# Searching crystals that contain magnesium for a target formation energy

To determine which of 11 crystals that contain magnesium has a formation energy of -2.4874 eV/atom (tolerance 0.1000 eV/atom), successive PBE calculations were performed in GPAW, one candidate at a time. The mean nearest-neighbour distance of each candidate, as obtained in earlier calculations, appears in the table below.

| candidate | mean nearest-neighbour distance (Å) |
|---|---|
| LaLuMgO4 (I4mm) | 2.0641 |
| MgZn5Sn2Te8 (P3m1) | 2.7348 |
| MgInSn2 (Heusler) | 3.2335 |
| LiMg2Ge (F-43m) | 2.9164 |
| MgTi2CoO6 (R3) | 1.9188 |
| MgFe2B2 (I4/mmm) | 2.0893 |
| Mg2GeO4 (P-3m1) | 1.8794 |
| Lu4MgZnPd2 (R-3m) | 2.9815 |
| MgZn2O3 (P3m1) | 1.9939 |
| LiMgAlF6 (P312) | 1.8840 |
| SrMgB8 (Pmn2_1) | 1.8981 |

The selection relied on a trend seen in earlier results for crystals that contain magnesium, in which a larger mean nearest-neighbour distance usually accompanies a higher formation energy. For the first candidate, LiMg2Ge, the calculation gave -0.1228 eV/atom. To lower the value, a candidate with a smaller mean nearest-neighbour distance was selected. MgTi2CoO6, with 1.9188 Å, gave -2.4962 eV/atom. This crystal thus satisfies the target of -2.4874 eV/atom and concludes the search.